## Crystals of space group Pm-3: selection by lattice parameter a

Using PBE in VASP, the lattice parameter a is calculated for candidates from a set of 13 crystals of space group Pm-3, one after another, until one reaches 5.0050 Å within 0.0400 Å.

Each candidate's mean atomic mass is known beforehand and appears in the following table.

\begin{tabular}{lr}
\hline
candidate & mean atomic mass (u) \\
\hline
GaMo6Bi & 107 \\
V6SiGe & 51 \\
Nb6AlSb & 88 \\
GaMo6P & 85 \\
MgZnPt6O8 & 87 \\
CaPt6PbO8 & 97 \\
CoIrMo6 & 103 \\
GaMo6As & 90 \\
NbW7 & 172 \\
GaMo6Sb & 96 \\
V6GaPb & 73 \\
PtIrMo6 & 120 \\
V6FePt & 70 \\
\hline
\end{tabular}

The choice is guided by earlier results for crystals of space group Pm-3, in which a higher mean atomic mass was mostly accompanied by a larger lattice parameter a.

1. Starting with V6GaPb, the search obtains a lattice parameter a of 4.9154 Å.
2. The value falls short of the target. The next choice is GaMo6P, which has a higher mean atomic mass of 85 u, and the calculation gives 4.9171 Å.
3. Since the result is below the target, a crystal with a higher mean atomic mass is chosen next. This is GaMo6As, whose mean atomic mass is 90 u, and its result is 4.9602 Å.
4. This is too low, so the next candidate should have a higher mean atomic mass: GaMo6Sb, with 96 u. It gives 5.0432 Å.

This is close enough to the target of 5.0050 Å, and the search among the crystals ends here.